The aim is to set the pressure so that LiC (Immm) reaches a lattice parameter c of 5.110 Å, to within 0.030 Å. Calculations with PBE+D3 in SIESTA are used for this. Bear in mind that the runs are limited to 0, 2, 4 and 8 GPa.

We start at 0 GPa. The result is 5.362 Å. So far the value is too high. Since pressure usually shortens the lattice parameters, the search moves to 2 GPa. The result is 5.271 Å. From the last two runs, a linear estimate gives roughly 5.5 GPa. The closest setting we can use is 4 GPa. There the value is 5.191 Å. The value moved towards the target but did not reach it. So we carry on to 8 GPa. It gives 5.062 Å. The search ends without a match. Results for the neighbouring settings 4 GPa and 8 GPa bracket 5.110 Å, but neither is close enough. We keep 8 GPa, which gives 5.062 Å. A straight line between them meets the target near 6.5 GPa.

The runs above are summarised in the table that follows, in the order in which they were made.

| pressure (GPa) | c (Å) |
|---|---|
| 0 | 5.362 |
| 2 | 5.271 |
| 4 | 5.191 |
| 8 | 5.062 |